## Finding the biaxial strain in the (111) plane at which BaZrO3 (cubic perovskite) reaches a given strain normal to the plane

The task is to determine at which biaxial strain in the (111) plane the strain normal to the plane of BaZrO3 (cubic perovskite) comes to 0.99 % within 0.20 %. Each run is a rigid-ion Morse calculation in LAMMPS. We are restricted to the settings -2, -1, +1 and +2 %, and no other runs can be performed.

At +2 %, the starting point, the result is -1.66 %. At this stage the value is too low. It is known that a crystal that is stretched in a plane usually gets thinner across it, and so the setting +1 % should bring the value closer to the target. The run gives -0.84 %. If the last two results are joined by a straight line, the target falls at about -1.2 %. We calculate at -1 %, the available setting nearest to it, and get 0.88 %. The result is within the tolerance of the target, so we stop here, having made three runs.